A mean nearest-neighbour distance of 3.172 Å, within 0.004 Å, is targeted for Sc (hcp) by varying the strain along [0001] under uniaxial stress. All runs were made in the unnamed code with r2SCAN. Apart from -4.5, -3, -1.5 and 0 %, no settings are accessible to the runs.

Starting at 0 %, the result is 3.226 Å. The value so far is too high. Since stretching a crystal usually moves its atoms apart, the next run uses -3 %, which gives 3.171 Å. That lies within the tolerance, and no further runs were needed. If the runs are interpolated, exactly 3.172 Å corresponds to about -2.95 %.